At which biaxial strain in the (001) plane does the in-plane stress of Co3SnC (Pm-3m) come to 8.68 GPa, within 0.90 GPa? This is answered with calculations in VASP 6.6.1, using PBE. The only settings that can be computed are -2.4, -1.2, +1.2 and +2.4 %.

The search starts at −1.2 %. The result is −4.81 GPa. At this point the value is too low. The relevant fact is that more stretching needs more tensile stress. This points to +1.2 % as the next setting. The run gives 4.38 GPa. A straight line through the two latest runs suggests about +2.3 %. The run is made at +2.4 %, the closest available setting. It gives 8.32 GPa. The result falls inside the tolerance. The search is complete.